# A worked search: density across crystals that contain nickel

Which crystal should we pick? The candidates are 11 crystals that contain nickel. The goal is a density of 8.870 g/cm³, within 0.200 g/cm³. We compute the density of each candidate separately, with SG4 in VASP.

The table below lists the mean atomic mass of each candidate. These values are already known.

| candidate | structure | mean atomic mass (u) |
|---|---|---|
| Ca2Ni2O5 | P4/mmm | 30.84 |
| Ti2Al2NiCu2Pt | P-4m2 | 66.32 |
| Ti3Ni2Mo | P4/mmm | 59.49 |
| Al3Ni | Pmmm | 34.91 |
| Al3NiCuRu | Amm2 | 50.71 |
| Al3CoNiCu | Amm2 | 43.69 |
| Al2Ni | I4_1/amd | 37.55 |
| SrNi2Ge2 | I4/mmm | 70.05 |
| Nb3Ni4 | I4/mmm | 73.36 |
| In2Ni3Ag | P6/mmm | 85.60 |
| NiSn | NiAs type | 88.70 |

Among crystals that contain nickel, a higher mean atomic mass mostly goes with a higher density. This guides our choice. Our first calculation is for Ti3Ni2Mo. It gives 7.093 g/cm³. To bring the value up, the next candidate has a higher mean atomic mass: Nb3Ni4 (73.36 u). The result is 8.984 g/cm³. This crystal is the one we were looking for.